This section searches 8 crystals of space group P1 for a minimum direct gap of 3.16 eV within 0.10 eV, calculating one candidate after another with PBE in VASP 6.6.1.

Known mean nearest-neighbour distance of the candidates (earlier calculations):

```
candidate    mean nearest-neighbour distance (Å)
Al5GaSb2As4                                2.516
Zr3HfO8                                    2.091
Zr3HfSe8                                   2.667
Al5InWO12                                  1.895
SiGe3N4O2                                  1.746
Li3NbTe4O12                                1.908
Ga4In4As3P5                                2.470
Zr3HfS8                                    2.541
```

Among crystals of space group P1, a larger mean nearest-neighbour distance has in earlier results mostly gone with a smaller minimum direct gap. The choice of candidates follows this rule.

Starting with Al5GaSb2As4, the calculated minimum direct gap is 0.85 eV. Too low. Next: Li3NbTe4O12, with a smaller mean nearest-neighbour distance (1.908 Å). Result: 3.13 eV. This crystal is the one sought, and the search ends after two runs.